One candidate at a time, PET-MAD-S 1.6 calculations in UPET give the change in volume per atom of 16 chlorine-doped crystals, until one reaches 4.7 % within 0.2 %.

The table lists the distance to the site's neighbours of every candidate, taken from earlier calculations.

| candidate | crystal structure | defect | mean distance to neighbours (Å) |
|---|---|---|---|
| ScS | R-3m | Cl-doped, +3% biaxial strain in the (111) plane, cell of 32 atoms | 2.7954 |
| CuPN2 | I-42d | Cl-doped, cell of 32 atoms | 2.1866 |
| La2SeS | P4/mmm | Cl-doped, cell of 32 atoms | 3.1280 |
| Nb2WCN2 | P3m1 | Cl-doped, cell of 24 atoms | 2.3753 |
| ZnCd2Hg3Te3S3 | Cm | Cl-doped, cell of 36 atoms | 2.3109 |
| MoP | WC type | Cl-doped, cell of 36 atoms | 2.5286 |
| Ti4TaAl2C3 | R3m | Cl-doped, cell of 40 atoms | 2.2957 |
| Ir3S8 | R-3 | Cl-doped, cell of 33 atoms | 2.5324 |
| Cu3AsSe4 | I-42m | Cl-doped, cell of 32 atoms | 2.5412 |
| ZrHf2C3 | P-3m1 | Cl-doped, cell of 24 atoms | 2.5154 |
| SiC | P6_3mc | Cl-doped, cell of 32 atoms | 2.3491 |
| InN | wurtzite | Cl-doped, cell of 36 atoms | 2.6173 |
| Pb3SeS2 | I4/mmm | Cl-doped, cell of 30 atoms | 3.1882 |
| Zn3Hg3Se2S4 | P3m1 | Cl-doped, cell of 36 atoms | 2.8850 |
| TaNb2CN2 | P3m1 | Cl-doped, cell of 24 atoms | 2.3735 |
| TiIr2RuO8 | Pmmm | Cl-doped, cell of 24 atoms | 2.2185 |

Earlier results for chlorine-doped crystals show that those with a larger distance to the site's neighbours mostly have a smaller change in volume per atom. This guides the choice among the candidates.

The calculation for Cl-doped ZrHf2C3, the first candidate, gives 2.7 %. This is too low, so a crystal with a smaller distance to the site's neighbours is next: Cl-doped CuPN2, with 2.1866 Å. It gives 5.9 %. Based on a straight line through the last two values, the target lies at a distance to the site's neighbours of approximately 2.3099 Å. The closest candidate not yet calculated is Cl-doped ZnCd2Hg3Te3S3, at 2.3109 Å, and its result is 2.0 %. A straight line through the last two results puts the target at a distance to the site's neighbours of about 2.2248 Å. Of the remaining candidates, Cl-doped TiIr2RuO8 comes nearest, with 2.2185 Å, and it gives 4.6 %. Its value matches the target of 4.7 % within the tolerance, so this is the crystal the search looked for.